### Matching a wanted substitution energy among point defects in crystals that contain aluminium

Among 10 point defects in crystals that contain aluminium, one is sought whose substitution energy is 1.70 eV, within 0.30 eV. Each candidate is calculated in turn, using PBE in VASP.

The following table collects known values. It lists the change in volume per atom of each candidate, as found in earlier calculations.

```
candidate   crystal structure                                                              defect  change in volume (%)
AlGaSbAs                  R3m  Se-doped, +2% biaxial strain in the (0001) plane, cell of 28 atoms                  0.50
AlGa3In2N6               P3m1                                          Cd-doped, cell of 48 atoms                  1.82
Al4GaInN6                P3m1                                          Hg-doped, cell of 36 atoms                  2.94
AlGa2As3                 C222                                          Si-doped, cell of 24 atoms                 -0.11
ScAlIn2O6                  R3                                          Cd-doped, cell of 40 atoms                  3.73
Al4CuIr                  I422                                          Ni-doped, cell of 24 atoms                 -1.57
Al2Ir                  P4/mmm                                          Fe-doped, cell of 24 atoms                 -0.47
AlGa2In3N6                 Cm                                           C-doped, cell of 36 atoms                  0.63
AlInP2                    R3m                                          Zn-doped, cell of 28 atoms                 -2.00
Al2SbAs                 P-4m2                                          In-doped, cell of 32 atoms                  1.25
```

Earlier results for point defects in crystals that contain aluminium show that those with a larger change in volume per atom mostly have a higher substitution energy. This guides the choice.

The first candidate is Ni-doped Al4CuIr. Its substitution energy comes out as 0.71 eV. Since this is too low, Fe-doped Al2Ir is chosen next. Its change in volume per atom, -0.47 %, is larger. It gives 0.93 eV. A linear estimate from the last two results places the target near a change in volume per atom of 3.38 %. The closest remaining candidate is Cd-doped ScAlIn2O6 (3.73 %). It gives 6.87 eV. On a straight line through the last two points, the target lies at a change in volume per atom of about 0.07 %. Si-doped AlGa2As3, with -0.11 %, is nearest among those left. Its result is 1.64 eV. This crystal is the one sought. The search took four runs.